# Log: screening zinc-doped crystals that contain nitrogen by substitution energy

I want to find which of 14 zinc-doped crystals that contain nitrogen has a substitution energy of 2.2 eV, within 0.2 eV. I calculate the substitution energy for one candidate at a time with r2SCAN in the unnamed plane-wave code.

From earlier calculations I already have the change in volume per atom of each candidate:

```
candidate     crystal structure                                                             defect  change in volume (%)
GaAlN2                       Cm                                         Zn-doped, cell of 36 atoms                 0.300
Al3GaP2N2                  P3m1                                         Zn-doped, cell of 32 atoms                -0.755
NbN                   NiAs type                                         Zn-doped, cell of 36 atoms                -0.224
CdCN2                      R-3m                                         Zn-doped, cell of 32 atoms                -2.610
AlGaB4N6                     Cm                                         Zn-doped, cell of 72 atoms                 0.200
Si3N4                      P31c                                         Zn-doped, cell of 28 atoms                 2.625
Sc3InN                    Pm-3m                                         Zn-doped, cell of 35 atoms                -0.694
WN                      WC type                                         Zn-doped, cell of 36 atoms                 0.049
Sc4Al2GaInN8               P2/m                                         Zn-doped, cell of 32 atoms                 1.087
MoN                      P6_3mc                                         Zn-doped, cell of 48 atoms                 0.019
Al2GaInN4                 P-42m  Zn-doped, +1% biaxial strain in the (001) plane, cell of 32 atoms                 0.612
Al2Ga4PN5                  P3m1                                         Zn-doped, cell of 48 atoms                 0.139
Y3In2N5                    R-3m                                         Zn-doped, cell of 30 atoms                -0.847
Sc3Ga2InN6                   Cm                                         Zn-doped, cell of 24 atoms                 0.570
```

Among zinc-doped crystals that contain nitrogen, a larger change in volume per atom has mostly gone with a higher substitution energy in earlier results, so I let that guide the choice.

Candidate 1 is Zn-doped Si3N4. Result: 6.6 eV.

Too high. I moved to Zn-doped MoN, whose change in volume per atom is smaller (0.019 %), and got 1.5 eV.

The last two results point, along a straight line, to a change in volume per atom near 0.377 %. I ran Zn-doped GaAlN2, whose change in volume per atom is 0.300 %, and got 2.8 eV.

To bring the value down I chose Zn-doped WN, whose change in volume per atom of 0.049 % is smaller. Its result is -1.0 eV.

That falls short, so I went to a larger change in volume per atom with Zn-doped AlGaB4N6 (0.200 %): 4.4 eV.

Above target. Next candidate: Zn-doped Al2Ga4PN5, change in volume per atom 0.139 %, which is smaller. It gives 2.1 eV.

This is within tolerance, so the search ends here after six runs.